Among 13 crystals that contain sulfur, we look for a mean nearest-neighbour distance of 2.42 Å. A deviation of up to 0.01 Å is accepted. Candidates are calculated one by one with LDA, using SIESTA 5.4.2. The mean atomic mass is already known for each candidate. The table lists it.

| candidate | mean atomic mass (u) |
|---|---|
| Al2HgS4 (spinel) | 55 |
| Zn2SeS (P3m1) | 60 |
| Mg3Se2S (Imm2) | 44 |
| Mo4Se5S3 (P3m1) | 73 |
| Mo4Te2Se3S3 (Pm) | 81 |
| GeBiSbS4 (R3m) | 76 |
| Li2MnSnS4 (I-42m) | 39 |
| BaNiS2 (P4/nmm) | 65 |
| InS (P6_3/mmc) | 73 |
| Pt2Te3S (P3m1) | 134 |
| CdZnS2 (P6_3mc) | 60 |
| Nb2Se3S (P3m1) | 76 |
| Mg4Te2SeS (P-42m) | 58 |

For crystals that contain sulfur, a higher mean atomic mass mostly means a larger mean nearest-neighbour distance. We use this to choose the next candidate.

For BaNiS2, the first candidate, the mean nearest-neighbour distance is 2.47 Å. Since the result is too high, we choose a crystal with a lower mean atomic mass. This is Al2HgS4, at 55 u. Its result is 2.42 Å. This crystal meets the target of 2.42 Å. The search ends after two runs.